We seek the pressure that brings the lattice parameter a of ZnPb3S4 (R-3m) to 4.0348 Å, within 0.0020 Å, using PBE+D3 calculations in CP2K. The admissible settings are 0, 0.5, 1 and 2 GPa, and no others.

First result, at 2 GPa, is 3.9964 Å. The value so far is too low. Since pressure usually shortens the lattice parameters, the next setting is 0.5 GPa, on the side this indicates. It gives 4.0299 Å. Not yet at the target, though moving toward it. Run at 0 GPa: 4.0418 Å. Search ended without a match. Adjacent settings 0 GPa and 0.5 GPa bracket 4.0348 Å, yet neither is within the tolerance. The nearer result is that of 0.5 GPa, 4.0299 Å. By linear interpolation, the target would be reached at about 0.29 GPa.

Table of runs, in the order performed:

```
pressure (GPa)   a (Å)
2               3.9964
0.5             4.0299
0               4.0418
```